The target is a minimum direct gap of 1.63 eV, within 0.20 eV. There are 11 crystals of space group P3m1 to choose from. Each is calculated in turn with G0W0@HSE06 in VASP. The crystal structures were relaxed beforehand with another method, PBEsol.

All candidates have a known mean atomic mass. The table gives these values.

```
candidate	mean atomic mass (u)
AlBN2	16.5
HgPtS2	114.9
GaBN2	27.1
ScBN2	20.9
ZnHgSeS	94.3
ScAl2InN4	33.7
HgPbSeS	129.7
Al2InBN4	29.5
HgSnS2	95.9
Al2GaInN4	36.8
InBN2	38.4
```

Earlier results for crystals of space group P3m1 show a trend. Those with a higher mean atomic mass mostly have a smaller minimum direct gap. We use this to guide the choice.

1. The first candidate is ScAl2InN4. Its minimum direct gap comes out at 3.05 eV.
2. The result is above the target. The next choice is ZnHgSeS, with a higher mean atomic mass of 94.3 u. It gives 1.50 eV.

The value fits the target within the tolerance. The search ends after two runs.